GeO2 (rutile): the share of Ge replaced by Se at which a target distance to the site's neighbours is reached

The question is at which share of Ge replaced by Se the distance to the site's neighbours of GeO2 (rutile) reaches 1.9852 Å, within 0.0005 Å. It is answered by LDA calculations in CP2K. The runs are restricted to 0, 6.25, 12.5 and 25 %.

First, 12.5 % is tried. This gives 1.9864 Å. The value is too high. Since the direction is not yet known, 6.25 % is tried next, and 1.9851 Å is obtained.

With 1.9851 Å at 6.25 %, the target is reached. The search took two runs. About 6.73 % is obtained by interpolation as the setting for exactly 1.9852 Å.